The task here is to find, among 8 crystals of space group I-4, a crystal whose isotopically pure lattice thermal conductivity at 300 K is 16.15 W/(m K) within 2.00 W/(m K). Each candidate is calculated in turn with PET-OMAD-S in UPET 0.3.1. As a starting point, earlier calculations supply the Debye temperature of each candidate, summarised below.

| candidate | elastic Debye temperature (K) |
|---|---|
| MgAl2GeN4 | 750 |
| ZnAg2GeTe4 | 178 |
| MgGa2GeN4 | 614 |
| Si9Ge | 523 |
| Si9Sn | 466 |
| BAsO4 | 509 |
| Si9C | 649 |
| BPO4 | 691 |

To guide the choice, we rely on earlier results for crystals of space group I-4: in these, a higher Debye temperature is mostly found together with a higher isotopically pure lattice thermal conductivity at 300 K.

1. We begin with BPO4, whose isotopically pure lattice thermal conductivity at 300 K comes out at 46.28 W/(m K).
2. The result lies above the target, and we therefore turn to a crystal with a lower Debye temperature: BAsO4, whose Debye temperature is 509 K. It gives 44.37 W/(m K).
3. Too high. Following the rule of thumb, we move to a lower Debye temperature and calculate Si9Sn (466 K), which gives 23.94 W/(m K).
4. We are above the target, so a crystal with a lower Debye temperature comes next. For ZnAg2GeTe4, with 178 K, the value is 1.47 W/(m K).

Here the search stops with no hit. The rule behind the search, applied to the results gathered so far, calls for a Debye temperature between 178 K and 466 K. No candidate left untried lies between these bounds. The best result obtained is still that of Si9Sn, which gave 23.94 W/(m K).